This section describes a search for the biaxial strain in the (11-20) plane at which the calculated density of GaAlN2 (P3m1) equals 4.79 g/cm³ within 0.01 g/cm³. All runs used PBEsol as implemented in Quantum ESPRESSO 7.5. Runs are available at -1, 0, +1 and +2 % and at no other settings.

A calculation at 0 % gives a value of 4.73 g/cm³. The value obtained so far is too low. Since stretching a crystal usually lowers its density, the next run was made at −1 %, which gives 4.79 g/cm³. As this falls within the tolerance, the search stops, having taken two runs in total.